Out of 14 crystals that contain molybdenum, one is sought whose maximum zone-centre phonon frequency without LO shift equals 281.3 cm⁻¹ within 8.0 cm⁻¹. The maximum zone-centre phonon frequency without LO shift is computed candidate by candidate with rev-vdW-DF2 in CP2K. For each candidate, earlier calculations provide the bulk modulus. They are summarised below.

```
candidate          bulk modulus (GPa)
NbMoSe3S (P3m1)                 49.82
PtMoS4 (P2/m)                   53.63
WMoSe4 (P-6m2)                  47.89
PtMoSe4 (C2/m)                  47.90
WMoTe2S2 (P-6m2)                50.97
WMo3Te8 (Imm2)                  39.06
Mo4Te5SeS2 (P3m1)               44.68
TaMoS4 (P-6m2)                  62.29
TaMoSe2S2 (P-6m2)               54.17
PtMoS4 (C2/m)                   53.90
MoSeS (P3m1)                    49.23
NbMoS4 (Cm)                     57.25
MoSnTe4 (P3m1)                  27.13
NbWMo2S8 (Pmm2)                 63.97
```

Earlier results for crystals that contain molybdenum show that a higher bulk modulus mostly goes with a higher maximum zone-centre phonon frequency without LO shift. This trend guides the choice of candidates. For the first candidate, TaMoS4, the maximum zone-centre phonon frequency without LO shift is 445.9 cm⁻¹. The result is above the target. Moving to a lower bulk modulus leads to WMo3Te8, whose bulk modulus is 39.06 GPa. The calculation gives 278.0 cm⁻¹. With this result the sought crystal is found. The search is complete.